### Screening films that contain magnesium for a target band gap

Aim: find which of 13 films that contain magnesium has a band gap of 0.66 eV, within 0.07 eV. The band gap is calculated with PBEsol in VASP 6.6.1, one candidate at a time.

For each candidate, earlier calculations provide the mean nearest-neighbour distance. These values are listed below.

| candidate | crystal structure | film | mean nearest-neighbour distance (Å) |
|---|---|---|---|
| MgSiAs2(11-20) | – | 10 Å, As at the surface | 2.36 |
| MgGeN2(11-20) | R3m | 9.6 Å | 1.86 |
| CaMgSi(11-20) | P-6m2 | 6.9 Å | 2.77 |
| MgHg2(001) | I4/mmm | 8.8 Å | 3.00 |
| Mg2Bi(010) | Amm2 | 5.3 Å | 3.02 |
| MgHgTeSe(11-20) | P3m1 | 6.7 Å | 2.61 |
| MgO2(11-20) | R-3m | 6.3 Å | 1.65 |
| MgZn2O3(100) | C2 | 9.7 Å | 1.93 |
| LuYMgAl(110) | F-43m | 5.1 Å | 3.02 |
| MgZnO2(001) | I4_1/amd | 8.5 Å | 2.10 |
| Mg2Be4P3N(010) | Cm | 7.0 Å | 1.99 |
| MgCd2Te2Se(11-20) | P3m1 | 6.7 Å | 2.66 |
| Mg2Ge(111) | antifluorite | 3.7 Å | 2.71 |

Guide for the search: in earlier results for films that contain magnesium, the band gap is mostly smaller where the mean nearest-neighbour distance is larger. Run 1 is for MgHgTeSe(11-20). It gives 1.53 eV. Above the target. Next candidate: Mg2Bi(010), with a larger mean nearest-neighbour distance of 3.02 Å. Result: 0.00 eV. A straight line through the last two results puts the target at a mean nearest-neighbour distance of about 2.84 Å. Of the candidates left, CaMgSi(11-20) comes nearest with 2.77 Å, and it gives 0.00 eV. The result is too low. Next is a crystal with a smaller mean nearest-neighbour distance: MgCd2Te2Se(11-20), with 2.66 Å. It gives 1.80 eV. A linear estimate places the target near a mean nearest-neighbour distance of 2.73 Å. The next candidate is Mg2Ge(111) (2.71 Å), the closest of those remaining, with a result of 0.65 eV. This crystal meets the target. The search is complete.